To find which of 11 crystals of two elements reaches an effective electron mass of 0.25 mₑ (within 0.02 mₑ), I ran r2SCAN+D3(BJ) in GPAW 26.7.0 on one candidate after another. For each candidate, the minimum direct gap is known from earlier calculations and is shown below.

| candidate | structure | minimum direct gap (eV) |
|---|---|---|
| ZnS | wurtzite | 2.88 |
| Ge3N4 | P6_3/m | 2.70 |
| GaSe | P-6m2 | 1.45 |
| BiBr3 | C2/m | 3.05 |
| CaF2 | fluorite | 8.33 |
| AlCl3 | C2/m | 5.86 |
| GaN | zinc blende | 2.19 |
| ZnO | rock salt | 3.13 |
| Mg2Si | antifluorite | 2.49 |
| SnF4 | I4/mmm | 4.54 |
| SnS2 | P6_3mc | 1.89 |

In earlier results for crystals of two elements, the ones with a larger minimum direct gap mostly had a larger effective electron mass, which is what I used here. I started with SnF4, which gives 0.57 mₑ. With the value too high, the next candidate is GaN, with a smaller minimum direct gap (2.19 eV). It yields 0.17 mₑ. A linear estimate from the last two results gives a minimum direct gap of roughly 2.66 eV, so I went with Ge3N4 (2.70 eV), the closest left, and got 0.26 mₑ. So this is the crystal I was looking for.